Search among crystals that contain oxygen for a crystal with a given electronic permittivity

Calculations with r2SCAN+D3(BJ)-ATM in the unnamed plane-wave code were run on one candidate at a time to find which of 12 crystals that contain oxygen had an electronic permittivity of 4.37, within 0.07. Structural relaxation had been done earlier with r2SCAN, and those structures were used as input.

For each candidate, minimum direct gap was available from earlier calculations and is shown here.

```
candidate   structure  minimum direct gap (eV)
HfSi3O8          C222                      5.7
Sr3Ta2O8         R-3m                      4.9
NaZr2BiO6          R3                      3.7
ZrO2           P2_1/c                      4.2
ScGaSiGeO7         P1                      4.7
SiO2           C222_1                      6.3
MgHfIn2O6       P-3m1                      1.9
Sc2SiGeO7          Cm                      5.2
Al2SiGeO7          Cm                      4.6
ZrTi3O8            Pm                      3.6
HfSn3O8          C222                      3.2
In2SiGeO7          Cm                      3.2
```

Candidates were picked using a trend seen in earlier results for crystals that contain oxygen, where those with a larger minimum direct gap mostly showed a lower electronic permittivity.

1. The search began with ZrTi3O8, whose electronic permittivity came out as 3.73.
2. Being too low, the value called for a crystal with a smaller minimum direct gap. HfSn3O8, at 3.2 eV, was chosen and gave 3.76.
3. Since the last result fell short of the target, MgHfIn2O6 was tried next, as its minimum direct gap of 1.9 eV was smaller. It gave 4.35.

Its result lay close enough to the target of 4.37, so this was the crystal that was looked for.